At what pressure is the lattice parameter a of Ca2GeSnF8 (P4mm) equal to 4.104 Å, within 0.003 Å? We answer with r2SCAN+rVV10 runs in the unnamed plane-wave code. Only the settings 0, 1, 2, 3 and 4 GPa can be used for runs.

A first run at 0 GPa yields 4.118 Å. The value is too high. We know that pressure usually shortens the lattice parameters, so 2 GPa is the setting to try, and it yields 4.088 Å.

Drawing a straight line through the last two points puts the target near 0.9 GPa. We run the nearest setting, 1 GPa, and get 4.103 Å. Close enough to 4.104 Å, within the tolerance. Done.